BiSbSe3 (single layer): biaxial strain in its plane required for a given minimum direct gap

For BiSbSe3 (single layer), the biaxial strain in its plane giving a minimum direct gap of 1.246 eV, to within 0.008 eV, was sought through a series of calculations with r2SCAN in VASP. Calculations could be carried out only at 0, +1, +2 and +4 %.

The first run, at 0 %, gave 1.278 eV. At the outermost setting, the first run had returned a value above the target. The search continued on the one remaining side with +2 %, which gave 1.209 eV. The straight line through the two most recent results crossed the target near +0.9 %. At +1 %, the nearest available setting, the result was 1.244 eV. With this value inside the tolerance, the search was complete after three runs.